**Searching crystals of space group Immm for a wanted formation energy**

Here we search 9 crystals of space group Immm for a formation energy of -1.53 eV/atom. The tolerance is 0.06 eV/atom. We calculate one candidate after the other with PBE in GPAW 26.7.0.

From earlier calculations, each candidate has a known volume per atom. The table collects them.

```
candidate  volume per atom (Å³)
HfSiGe2O8                10.226
Ta3NbSiC3                12.674
Sn3Sb2As                 27.740
NbMo3SiC3                11.994
ZrTiGe2S8                20.822
SiSn3S8                  22.842
Sc2AlN3                  10.550
ZrTa2C3                  11.727
Cd3Se2S                  22.541
```

Earlier results give us a rule of thumb for crystals of space group Immm. When the volume per atom is larger, the formation energy is mostly higher too. This guides which candidate we try.

1. Our first calculation is for Ta3NbSiC3. It gives -0.20 eV/atom.
2. The result is too high. We move to a smaller volume per atom and take HfSiGe2O8 (10.226 Å³). It gives -2.19 eV/atom.
3. Draw a straight line through the last two results. It reaches the target near a volume per atom of 11.038 Å³. The closest remaining candidate is Sc2AlN3 (10.550 Å³), and it gives -1.57 eV/atom.

This is the crystal we were looking for.